## A search over crystals of space group Pmma for a chosen volume per atom

Which of 8 crystals of space group Pmma has a volume per atom of 26.84 Å³, give or take 0.60 Å³? To answer this, we calculate the volume per atom of one candidate after another, using HSE06 in VASP 6.6.1. Below you find the mean atomic mass of each candidate, taken as known before the search starts.

| candidate | mean atomic mass (u) |
|---|---|
| AgHgSI | 116.9 |
| Ba2SO | 80.7 |
| SnSiO4 | 35.1 |
| KNaNb2O6 | 34.4 |
| SiSn | 73.4 |
| ZrTiO4 | 33.8 |
| AlHgNO | 64.4 |
| AgHgSCl | 94.0 |

For crystals of space group Pmma, earlier results suggest that a higher mean atomic mass mostly goes with a larger volume per atom. This trend helps us decide which candidate to try next.

The calculation for AlHgNO, our first candidate, yields 15.92 Å³. The result lies below the target. Following the rule of thumb, we pick a crystal whose mean atomic mass is higher, namely AgHgSI (116.9 u), and obtain 30.49 Å³. From the last two results, a linear estimate gives a mean atomic mass of roughly 103.7 u. Among the candidates left, AgHgSCl is nearest with 94.0 u. The result is 26.80 Å³. The search among the crystals is complete, since this one meets the target of 26.84 Å³.